This section finds the share of Te replaced by Se at which the formation energy of TaMoTe4 (single layer) comes to -0.6988 eV/atom, within 0.0300 eV/atom, using calculations with WC in SIESTA. Calculations are available only at 0, 25, 50, 75 and 100 %.

A first run at 25 % yields -0.2982 eV/atom. Too high so far. A second run at 50 % is needed to see which way to go, and it gives -0.4427 eV/atom. A linear estimate from the two latest runs gives about 94 %. Running at 100 %, the closest available setting, yields -0.7067 eV/atom. The target is reached within the tolerance, and the search finishes here.

The table below lists all of these runs in the order in which they were made.

| share replaced (%) | formation energy (eV/atom) |
|---|---|
| 25 | -0.2982 |
| 50 | -0.4427 |
| 100 | -0.7067 |